The band gap of SnSiO4 (P2) depends on the biaxial strain in the (001) plane. Runs with HSE03 in VASP are used to find where it comes to 4.292 eV, within 0.006 eV. The structures used here come from an earlier relaxation with PBEsol. Runs can only be done at -2, -1, 0, +1 and +2 %. Nothing in between is available.

A first run at 0 % gives a value of 4.239 eV. The value is below the target. To find the direction, a second run is made at -1 %, giving 4.208 eV. The linear estimate from the last two runs puts the target near +1.7 %. We run at +2 %, the closest setting, and obtain 4.288 eV. That is close enough to the target of 4.292 eV, so the search stops here after three runs.